The search concerns 12 crystals that contain bismuth, of which one with a formation energy of −0.7608 eV/atom (within 0.1000 eV/atom) is wanted. Each formation energy is calculated separately with SevenNet-0+D3(BJ) in SevenNet. For every candidate, the mean atomic mass is already available, as listed below.

```
candidate	structure	mean atomic mass (u)
NbPb2BiO6	Amm2	81.23
Ca2NbBiO6	Amm2	47.80
YBiTe3	R3m	136.14
Bi2Te2Se	Cm	150.43
LaAl2BiO6	P4_2/mcm	49.78
BiSbTeSe2	C2/m	123.26
Bi4BrCl3O4	Amm2	90.51
BiF3	P6_3/mmc	66.49
Bi4TeSe5	Cm	135.84
Bi4Te4SeS	P2/m	145.74
LaSc3Bi2O9	Cm	55.72
Bi4S4ICl3	Pm	99.78
```

Earlier results for crystals that contain bismuth indicate that a higher mean atomic mass mostly comes with a higher formation energy, and the candidates are chosen with this in mind.

1. For BiSbTeSe2, taken first, the formation energy is found to be −0.2890 eV/atom.
2. As the value is too high, Bi4S4ICl3 is calculated next, its mean atomic mass being lower at 99.78 u. The result is −0.7791 eV/atom.

This crystal matches the target of −0.7608 eV/atom, and the search is stopped.